The target is a volume per atom of 25.73 Å³, with a tolerance of 0.50 Å³. We compute candidates from 8 crystals of space group R-3m one after the other, using PBEsol in VASP.

The following table gives the known mean atomic mass of each candidate:

<table>
<tr><th>candidate</th><th>mean atomic mass (u)</th></tr>
<tr><td>ScHfC2</td><td>61.87</td></tr>
<tr><td>Zn6Bi3As</td><td>109.41</td></tr>
<tr><td>Nb2NO</td><td>53.95</td></tr>
<tr><td>Y2Sc2AlN5</td><td>36.47</td></tr>
<tr><td>La2CdAu4Ge</td><td>156.34</td></tr>
<tr><td>NaSbN2</td><td>43.19</td></tr>
<tr><td>AgInTe2</td><td>119.47</td></tr>
<tr><td>MgAl3Si8</td><td>27.49</td></tr>
</table>

Earlier results for crystals of space group R-3m show that those with a higher mean atomic mass mostly have a larger volume per atom. This guides the choice of the next candidate.

For NaSbN2, the first candidate, we obtain a volume per atom of 12.57 Å³. Since the result is too low, we go to a higher mean atomic mass: AgInTe2, at 119.47 u, gives 26.05 Å³. For AgInTe2 the value is 26.05 Å³, close enough to 25.73 Å³. The search takes two runs.